Using PET-MAD-S 1.6+D3(BJ) in UPET 0.3.1, I compute the mean nearest-neighbour distance of one candidate after another among 8 crystals of space group Pc until one is at 1.854 Å to within 0.030 Å. The mean atomic mass is already known for every candidate and is listed below.

```
candidate     mean atomic mass (u)
Zn2SiGeN4                     35.9
Sn2Se3S                       84.4
Mg2SiGeN4                     25.7
Ga2CuAgTe3Se                  96.6
MgZnSi2N4                     25.2
Mg2GeSnN4                     37.0
TaNbP2                        84.0
ZrTiO4                        33.8
```

Previous results for crystals of space group Pc link a higher mean atomic mass with a larger mean nearest-neighbour distance in most cases, and I choose the next candidate with that in mind.

Starting with ZrTiO4, I get a mean nearest-neighbour distance of 1.908 Å. The result is above the target, so I picked Mg2SiGeN4, with a lower mean atomic mass of 25.7 u. Result: 1.850 Å. This is within tolerance, so the search ends here after two runs.